We look for the pressure at which LiInO2 (P4/mmm) has a change in volume per atom of -10.6 %, within 0.4 %. The runs use rev-vdW-DF2 in VASP 6.6.1. We can only run the calculations at 5, 10, 15 and 20 GPa.

A first calculation at 15 GPa returns -8.6 %. That is too high. We need a second point to see the trend and choose 20 GPa. The result is -10.8 %. That is close enough to -10.6 %. The search stops after two runs. For exactly -10.6 %, interpolation gives about 19.55 GPa.